Let us find the pressure at which Ga3In4Sb4As3 (Cm) reaches a lattice parameter a of 18.9814 Å, to within 0.0300 Å. We try settings one at a time, calculating each with VASP at the r2SCAN level. For this exercise, a calculation can be done at 0, 1.5, 3 and 4.5 GPa, but not in between or beyond these values.

At 0 GPa, the first calculation gives 19.0623 Å. So far the result is too high. Here it helps that pressure usually shortens the lattice parameters. Following that, we move to 1.5 GPa, which gives 18.8919 Å. No setting meets the target. The neighbouring settings 0 GPa and 1.5 GPa give results on either side of 18.9814 Å, yet both miss the tolerance. Of the two, 0 GPa comes closest with 19.0623 Å. Drawing a straight line between them, we would expect the target at about 0.7 GPa.